The target here is a volume per atom of 9.73 Å³ for GeO2 (rutile), accepted within 0.03 Å³. Runs at different values of the biaxial strain in the (001) plane are calculated with MACE-MPA-0 in MACE until one meets it. Calculations are possible at -2, -1, 0, +1 and +2 %. Settings in between these values are not covered.

The starting point is -1 %, and the result there is 9.60 Å³. Because stretching a crystal usually gives it more volume, and the value so far is too low, the workflow moves to 0 %. This run gives 9.73 Å³. That is close enough to the target of 9.73 Å³, and the search stops after two runs.